In this example we want to find the biaxial strain in the (001) plane at which the minimum direct gap of LiI (rock salt) comes to 5.82 eV, within 0.01 eV. We answer this with calculations using mBJ in VASP 6.6.1. The geometry of each crystal was taken from a previous relaxation, which used PBEsol as its method. Only -1.5, -0.75, 0, +0.75 and +1.5 % are available as settings for the runs, and any answer must be chosen from among them.

To get started, we calculate at 0 % and obtain 5.77 eV.

So far the result is too low. With only one point we do not know which way the setting should move, so a second run at −1.5 % follows, giving 5.82 eV. This is close enough to 5.82 eV to count as a match, so no further runs are needed. In total we made two runs.